r2SCAN calculations in VASP are run one candidate at a time to find which of 10 crystals that contain aluminium has a minimum direct gap of 5.984 eV, within 0.100 eV. The crystal structures had been relaxed with PBEsol before these calculations. Below, the known mean atomic mass is given for each candidate.

| candidate | mean atomic mass (u) |
|---|---|
| AlGa2Sb3 (I-4m2) | 88.62 |
| ScAlN2 (R-3m) | 24.99 |
| Al2GaInN4 (P4/mmm) | 36.82 |
| Al2SiO5 (Pnma) | 20.26 |
| AlGa3In2Sb6 (Pmm2) | 99.70 |
| Al5GaN6 (P31m) | 24.06 |
| YAl2InN4 (Pmmm) | 39.21 |
| AlGa2N3 (P3m1) | 34.74 |
| ScAl2BiO6 (P4/mmm) | 40.39 |
| LaScAl2O6 (I-42m) | 33.38 |

Earlier results for crystals that contain aluminium show that those with a higher mean atomic mass mostly have a smaller minimum direct gap, and this guides the choice. First, Al2GaInN4 is calculated, giving 2.989 eV. Too low. Next comes Al2SiO5, whose mean atomic mass is lower at 20.26 u, and it gives 6.028 eV. This matches the target of 5.984 eV within the tolerance, and after two runs the crystal sought has been found.